We want the strain along [100] under uniaxial stress at which the minimum direct gap of BaSrZr2O6 (Pmm2) comes to 3.610 eV, give or take 0.007 eV. Calculations with PW91 in GPAW should tell us. Before these calculations, the structures were relaxed with a different method, PBEsol. Keep in mind that the calculations can only be done at -3, -2, -1 and 0 %.

At 0 %, the first result is 3.565 eV.

Too low at the very first setting, which was already at the edge of the range. So the search can only continue on one side, and -1 % is the next stop. It returns 3.608 eV.

The search ends here, since this is within the tolerance. Total: two runs.